To find the biaxial strain in the (001) plane for which the density of Ba2TiSnO6 (P4/mmm) is 6.48 g/cm³ (within 0.01 g/cm³), I ran a series of PET-MAD-S 1.6+D3(BJ) calculations in UPET. Only 0, +0.8, +1.6 and +2.4 % can be used as settings.

I started at 0 %, which gives 6.70 g/cm³. The value so far is too high. Since stretching a crystal usually lowers its density, I moved to +0.8 %, which gave 6.63 g/cm³.

Drawing a straight line through the two most recent results puts the target at roughly +2.51 %. The nearest setting I can use is +2.4 %. It gives 6.48 g/cm³. This falls within the tolerance, which ends the search after three runs.